Finding a wanted Young's modulus among crystals of space group Imm2 that contain phosphorus

We search 11 crystals of space group Imm2 that contain phosphorus for one with a Young's modulus of 83.37 GPa, within 3.00 GPa. Each candidate is calculated in turn with PET-OMAD-S in UPET. For each candidate the mean nearest-neighbour distance is already known from earlier calculations:

```
candidate   mean nearest-neighbour distance (Å)
Al2BAsP2                                 2.1263
In5Sb2P3                                 2.5953
Al2BAs2P                                 2.1855
AlB2P3                                   2.0325
In7Sb3As3P                               2.6734
In3SbAsP                                 2.6375
AlIn2P3                                  2.4249
In2BAsP2                                 2.1878
Ga2BAs2P                                 2.1751
In3As2P                                  2.5777
Ga4InP5                                  2.3713
```

In earlier results for crystals of space group Imm2 that contain phosphorus, a larger mean nearest-neighbour distance usually came with a lower Young's modulus. The search makes use of this.

The first candidate is In2BAsP2, and its Young's modulus comes out as 106.44 GPa.

The result is above the target. Next is Ga4InP5, with a larger mean nearest-neighbour distance of 2.3713 Å, which gives 101.72 GPa.

We need a lower value, so we choose AlIn2P3 with its larger mean nearest-neighbour distance of 2.4249 Å. It gives 85.33 GPa.

So this is the crystal that matches the target of 83.37 GPa, and the search ends.